We want to find the biaxial strain in the (001) plane at which CdTe (zinc blende) has an in-plane stress of −0.931 GPa, within 0.090 GPa. The runs are done with LDA in GPAW. Keep in mind that calculations are available only at -2, -1, +1 and +2 %, so the answer has to be one of these settings.

Starting at +1 %, we find 0.438 GPa.
So far the result is too high. Recall that more stretching needs more tensile stress. Following that, we try −1 % next and obtain −0.464 GPa.
Drawing a straight line through the last two results, we expect the target at about −2.0 %. The nearest setting we can use is −2 %, and it gives −0.955 GPa.
This is within the tolerance, so the search stops here.